**Selecting from crystals of three elements by density of states near the Fermi level**

Here the question is which of 10 crystals of three elements reaches a density of states near the Fermi level of 0.12 states/eV per atom, within 0.02 states/eV per atom. The candidates are calculated with LDA in ABINIT 10.8.3, one at a time. These calculations start from structures that had been relaxed with rev-vdW-DF2, not with the method used for the values themselves.

For each candidate we already know the mean atomic mass, as the following table shows.

| candidate | structure | mean atomic mass (u) |
|---|---|---|
| InAuSi | I4mm | 113.29 |
| InBN2 | P-6m2 | 38.41 |
| B2SbN3 | Fmm2 | 30.90 |
| TiReS4 | P-6m2 | 60.39 |
| GaCuO2 | Cmc2_1 | 41.32 |
| TaSiC2 | Pmm2 | 58.26 |
| BSbN2 | P-6m2 | 40.15 |
| TaCrS4 | P-6m2 | 60.20 |
| CdSnTe2 | P4mm | 121.58 |
| GeSn2C | P-6m2 | 80.52 |

For crystals of three elements, a higher mean atomic mass has mostly gone together with a higher density of states near the Fermi level in earlier results. We use this to decide which candidate to try.

The first candidate is GeSn2C, with a density of states near the Fermi level of 0.66 states/eV per atom. This is above the target. A lower mean atomic mass should help. B2SbN3 has a mean atomic mass of 30.90 u, and its result is 0.07 states/eV per atom. A straight line through the last two results puts the target at a mean atomic mass of about 35.11 u. Of the remaining candidates, InBN2 comes nearest, with 38.41 u, and gives 0.11 states/eV per atom. This matches the target within the tolerance, so this crystal is the one we were looking for.